## Pressure as a means of fixing the density of Bi5Sb3 (R3m)

For Bi5Sb3 (R3m), the pressure is sought that gives a density of 9.3 g/cm³, with a tolerance of 0.1 g/cm³. All runs use r2SCAN in the unnamed code. The protocol allows calculations at 0, 1.5, 3 and 4.5 GPa and at no intermediate or further settings.

First setting: 0 GPa. Result: 8.4 g/cm³. The current result is too low. It is known that pressure raises the density, so the search moves to 3 GPa, where the value is 9.1 g/cm³.

The last two runs, joined by a straight line, place the target at about 3.9 GPa. At 4.5 GPa, the nearest setting available, the result is 9.3 g/cm³. The result agrees with the target of 9.3 g/cm³ to within the tolerance, so the search is complete after three runs.